Finding the biaxial strain in the (001) plane that gives TiTaSi4 (Amm2) a wanted mean nearest-neighbour distance

The question here is which biaxial strain in the (001) plane gives TiTaSi4 (Amm2) a mean nearest-neighbour distance of 2.515 Å, within 0.002 Å. We calculate the mean nearest-neighbour distance with MACE-MPA-0, using MACE 0.3.16. Our runs are limited to the settings -0.75, 0, +0.75 and +1.5 %.

We start at 0 % and obtain 2.503 Å. So far the result is too low. We know that stretching a crystal usually moves its atoms apart. This points to +0.75 %, which yields 2.516 Å. The search stops here, with two runs in total, because this value matches 2.515 Å closely enough.